We determine the biaxial strain in the (010) plane at which the minimum direct gap of Zn3HgSe4 (Pm) reaches 0.590 eV, within 0.007 eV, using PBE+D3(BJ) calculations in CP2K. Structural relaxation had been carried out with PBEsol before the present calculations. Calculations are available only at -1.5, -1, -0.5 and 0 %.

A first run at 0 % returns 0.495 eV. At the extreme setting the first result was too low, which leaves settings on one side only. The next run, at -0.5 %, gave 0.543 eV. From the last two runs, a linear estimate puts the target at about -0.99 %. The closest available setting is -1 %, which gives 0.588 eV. The target of 0.590 eV is thus met within the tolerance, and the search stops here.